# Electron affinity of films with (11-20) faces: search for a target value

To find which of 16 films with (11-20) faces has an electron affinity of 1.51 eV within 0.10 eV, candidates are calculated singly with optB88-vdW in CP2K 2026.2. The crystal structures were relaxed beforehand with PBEsol. For each candidate, the band gap is known from earlier calculations:

<table>
<tr><th>candidate</th><th>crystal structure</th><th>film</th><th>band gap (eV)</th></tr>
<tr><td>LaYO3(11-20)</td><td>P3m1</td><td>7.6 Å</td><td>2.742</td></tr>
<tr><td>Al2GaP3(11-20)</td><td>P3m1</td><td>7.7 Å</td><td>1.429</td></tr>
<tr><td>Sc2Al3B5N10(11-20)</td><td>–</td><td>7 Å, Sc at the surface</td><td>1.914</td></tr>
<tr><td>KLuF4(11-20)</td><td>R-3m</td><td>7.7 Å</td><td>5.871</td></tr>
<tr><td>SrAlGeH(11-20)</td><td>P3m1</td><td>4.2 Å</td><td>0.486</td></tr>
<tr><td>Na4HgP2(11-20)</td><td>R-3m</td><td>12.4 Å</td><td>0.499</td></tr>
<tr><td>GaBSb2(11-20)</td><td>P3m1</td><td>7.9 Å</td><td>0.465</td></tr>
<tr><td>SnC(11-20)</td><td>wurtzite</td><td>7.1 Å, H-capped</td><td>2.972</td></tr>
<tr><td>Ga3SbAs2(11-20)</td><td>P3m1</td><td>4.1 Å</td><td>1.242</td></tr>
<tr><td>Ga3In2As5(11-20)</td><td>R3m</td><td>4.1 Å</td><td>1.513</td></tr>
<tr><td>AgInTe2(11-20)</td><td>R-3m</td><td>4.2 Å</td><td>1.771</td></tr>
<tr><td>LiNbO3(11-20)</td><td>R3c</td><td>5.1 Å</td><td>3.612</td></tr>
<tr><td>Al2SbAs(11-20)</td><td>R3m</td><td>10.5 Å</td><td>0.608</td></tr>
<tr><td>TlBiTeSe(11-20)</td><td>R3m</td><td>4.4 Å</td><td>1.226</td></tr>
<tr><td>AlGa4As3P2(11-20)</td><td>R3m</td><td>5.9 Å</td><td>0.323</td></tr>
<tr><td>Zn5SeS4(11-20)</td><td>R3m</td><td>7.7 Å</td><td>2.413</td></tr>
</table>

Earlier data on films with (11-20) faces show that the electron affinity is mostly smaller where the band gap is larger. This holds for films with (11-20) faces and directs the search. For SrAlGeH(11-20), the first candidate, the electron affinity comes out as 3.35 eV. Too high, so the search moves to a larger band gap. LaYO3(11-20), with 2.742 eV, gives 1.65 eV. A straight line through the last two results puts the target at a band gap of about 2.928 eV. SnC(11-20) comes nearest among those left, at 2.972 eV, and gives 2.05 eV. SnC(11-20) goes against the rule of thumb and moves away from the target. Other factors than the band gap play a part, and the search goes on. Since the value is above the target, LiNbO3(11-20) is chosen for its larger band gap of 3.612 eV. Its result is 2.98 eV. With LiNbO3(11-20), the result moves the wrong way despite the rule of thumb, so the band gap does not explain everything. The search proceeds. Since the value is above the target, KLuF4(11-20) is chosen for its larger band gap of 5.871 eV. Its result is 1.56 eV. The search ends with this crystal, which meets the target of 1.51 eV after five runs.